At which share of P replaced by Te does LiMgP (P-62m) attain a lattice parameter c of 3.85 Å within 0.01 Å? I address this question with PBEsol in SIESTA 5.4.2. For this question I was limited to 0, 5.56, 11.11 and 16.67 %.

At 11.11 %, the first calculation yields 3.90 Å. The value so far exceeds the target. To find the right direction, I make a second run at 16.67 % and find 3.94 Å.

Drawing a straight line through the two most recent results, I place the target at about 4.2 %. The calculation at 5.56 %, the closest setting available, yields 3.88 Å. The last two runs, joined by a straight line, put the target at roughly 0.0 %. At 0 %, the nearest available setting, I find 3.85 Å. The run at 0 % gives 3.85 Å and thus meets the target. In total, I needed four runs.